To find the share of Cd replaced by Hg at which CdAs2 (I4_122) has a lattice parameter c of 4.899 Å, within 0.005 Å, a series of PET-OMat-S calculations was run in UPET 0.3.1. Runs can be performed at 0, 25, 50, 75 and 100 %, and at no settings in between.

We start at 75 %, where the calculation yields 4.876 Å.

This is too low, and a single run does not show which direction to go, so a second run is made at 50 %. It gives 4.848 Å.

A linear estimate from the last two results places the target near 96 %, so the next run is at 100 %, the closest available setting. It yields 4.900 Å.

This is within the tolerance of the target, so the search ends here.